Among 11 crystals that contain germanium, I looked for one with a band gap of 3.077 eV within 0.200 eV, calculating the band gap with r2SCAN+D3(BJ) in the unnamed plane-wave code for one candidate at a time.

Earlier calculations provide the volume per atom for each of the candidates. These values are collected in the table below.

```
candidate           volume per atom (Å³)
Ge3N4 (P31c)                        12.3
HfTiSi3Ge (C2)                      15.2
SiGeO4 (Cmmm)                        8.5
GeN2 (Pa-3)                          8.5
HfGe2N4 (I-42d)                     11.5
ZnGe2H6 (P2_1/c)                    13.2
MgSi2GeO7 (C2)                      10.2
Li4MgZnSiGeO8 (Pm)                  10.2
SiGeSn2O8 (P2/m)                    10.2
Zn4SiGe3N8 (P1)                     11.5
GeBiTe3 (P-31m)                     34.1
```

The choice of candidates was guided by earlier results for crystals that contain germanium, in which a larger volume per atom was mostly accompanied by a smaller band gap. The first candidate was GeBiTe3, for which I obtained a band gap of 0.542 eV. That is too low. Moving to a smaller volume per atom, I calculated ZnGe2H6, whose volume per atom is 13.2 Å³, and found 2.849 eV. This is too low, so I turned to a crystal with a smaller volume per atom: Ge3N4, whose volume per atom is 12.3 Å³. It gave 2.854 eV. The result lies below the target, which calls for a smaller volume per atom. I took HfGe2N4, at 11.5 Å³, and its calculation gave 3.163 eV. This matches the target of 3.077 eV within the tolerance, so the search ended here after four runs.